## Selecting a crystal from crystals that contain oxygen by its band gap

Using PBEsol in CP2K, I calculate the band gap of 13 crystals that contain oxygen one at a time until one reaches 4.040 eV within 0.200 eV. The mean nearest-neighbour distance of each candidate is known from earlier calculations and is listed below.

| candidate | structure | mean nearest-neighbour distance (Å) |
|---|---|---|
| TeSeO6 | R-3 | 1.8509 |
| HfNb3O8 | C2/m | 2.0396 |
| TiPbSeO2 | P4/mmm | 2.2779 |
| TiSiGeO6 | P2 | 1.6912 |
| KLaTiO4 | I4mm | 2.1081 |
| KBiO2 | R-3m | 2.5336 |
| LaAgSeO | I4_1md | 2.3749 |
| Ca2MgSO6 | Fm-3m | 1.9023 |
| SiGeO4 | P2_1 | 1.6413 |
| AlAgO2 | P3m1 | 1.9769 |
| CdAl2O4 | R3m | 1.9153 |
| Lu2AlGaS5O | Cm | 2.2891 |
| Zr3SiO8 | C2/m | 1.9247 |

The choice follows what earlier results show for crystals that contain oxygen, namely that the band gap tends to fall as the mean nearest-neighbour distance rises. The first candidate is Lu2AlGaS5O, with a band gap of 0.892 eV. Since this falls short, the next candidate should have a smaller mean nearest-neighbour distance. I choose TiSiGeO6, at 1.6912 Å, and get 4.129 eV. That matches the target of 4.040 eV within the tolerance, and I stop after two runs.